**SiO2 (rutile): strain along [100] under uniaxial stress needed for a given band gap**

Target: band gap of 6.70 eV for SiO2 (rutile), within 0.01 eV. Setting to vary: strain along [100] under uniaxial stress. Calculations with r2SCAN in VASP 6.6.1. Settings are limited to -3, -2, -1 and 0 %. Other values cannot be run.

First run at 0 %: 6.48 eV. The value from the first run was too low. That run was already at an end of the available settings. So the search moves to the one side left. Next is -1 %, with 6.54 eV. By a straight line through the last two points, the target lies at about -3.7 %. The run at -3 %, the closest setting available, gives 6.70 eV. The result is within the tolerance. The search is finished after three runs.